Tuning the mean nearest-neighbour distance of CsAlO2 (Fd-3m) by share of O replaced by S

Calculations with PBE in ABINIT 10.8.3 are used to determine the share of O replaced by S at which CsAlO2 (Fd-3m) has a mean nearest-neighbour distance of 2.30 Å, within 0.02 Å. Calculations are available only at 0, 25, 50, 75 and 100 %, so the question can be answered only for these settings.

A first calculation is made at 100 % and gives 2.72 Å. Because the opening run at the extreme end of the range already produced a value above the target, the search could move in one direction only. At 50 % the result was 2.33 Å. The direction of the last step was correct, but the target was not reached. Continuing to 25 % gives 2.25 Å. The target 2.30 Å falls between the results for 25 % and 50 %, which are adjacent settings. Both miss the tolerance. Closest: 50 %, at 2.33 Å. A straight line between the two results crosses the target near 41 %.